Calculations with PBE, performed in VASP for one candidate at a time, are used to find which of 10 crystals of space group P-4m2 that contain carbon has an elastic constant C33 of 296.55 GPa to within 10.00 GPa. Values of the formation energy from earlier calculations are listed below for all candidates.

| candidate | formation energy (eV/atom) |
|---|---|
| Ge3C | 0.533 |
| NbSiC2 | 0.204 |
| TiSiC2 | −0.071 |
| SnC3 | 1.450 |
| MoSiC2 | 0.386 |
| TaSiC2 | 0.179 |
| HfSiC2 | −0.017 |
| GeC3 | 0.830 |
| SiC3 | 0.403 |
| SiGeC6 | 0.620 |

Since earlier results for crystals of space group P-4m2 that contain carbon show a higher elastic constant C33 mostly where the formation energy is higher, the candidates are chosen with this in view.

The search begins with GeC3, which gives 599.16 GPa.

As the result exceeds the target, the next candidate should have a lower formation energy. HfSiC2, at −0.017 eV/atom, is chosen and yields 274.52 GPa.

Since the result is too low, the search moves to a higher formation energy. The candidate NbSiC2, whose formation energy is 0.204 eV/atom, gives 300.40 GPa.

The search among the crystals is therefore complete, with this crystal meeting the target of 296.55 GPa.